# Search over biaxial strain in the (11-20) plane for the volume per atom of Ir3RuO8 (R-3)

This search looks for the biaxial strain in the (11-20) plane that gives Ir3RuO8 (R-3) a volume per atom of 10.260 Å³, with a tolerance of 0.020 Å³. All runs use MACE-MPA-0 in MACE. Runs are available only at 0, +1, +2 and +3 %.

The search starts at +3 %, which gives 10.498 Å³. It is known that stretching a crystal usually gives it more volume. The value so far being too high, +1 % was chosen next and gave 10.261 Å³. This is within the tolerance. The search ends after two runs.